### Dependence of the density of ZnSe (wurtzite) on share of Zn replaced by Hg

At which share of Zn replaced by Hg does the density of ZnSe (wurtzite) come to 7.55 g/cm³, within 0.09 g/cm³? This is determined from r2SCAN calculations carried out in VASP. The set of settings at which runs are possible is limited to 0, 25, 50, 75 and 100 %.

The first run, at 75 %, gives 7.34 g/cm³. This is below the target. To establish which way the value changes, a second run is made at 100 %, with the result 7.81 g/cm³. No available setting meets the tolerance. The neighbouring settings 75 % and 100 % bracket the target of 7.55 g/cm³, and of these 75 % comes closest, with 7.34 g/cm³. Interpolating linearly between them gives an estimate of about 86 %.